Our target is a volume per atom of 23.67 Å³ for Ga3InAs3P (Pm), with a tolerance of 0.01 Å³. The setting we vary is the strain along [010] under uniaxial stress, and each run uses AM05 in SIESTA. Only the settings -2.25, -1.5, -0.75 and 0 % can be used for runs.

We start at 0 % and obtain 23.96 Å³. The current value is too high. Since stretching a crystal usually gives it more volume, the next setting has to lie on the side that corrects this, which is -1.5 %. It gives 23.77 Å³. Fitting a straight line to the last two runs places the target at about -2.29 %. We take -2.25 %, the nearest available setting, which yields 23.67 Å³. That is close enough to 23.67 Å³ to fall within the tolerance, and the search stops after three runs.